Work function of TaSe2 (single layer) as a function of share of Ta replaced by Nb

The aim is to find the share of Ta replaced by Nb at which the work function of TaSe2 (single layer) equals 5.57 eV to within 0.01 eV. Calculations were performed with PBEsol in GPAW. Calculations are available only at 0, 25, 75 and 100 %.

The initial calculation at 75 % yields 5.55 eV. The result lies below the target. A second run at 100 %, needed to establish the direction, gives 5.57 eV. With this result inside the tolerance, the search is complete. It required two runs.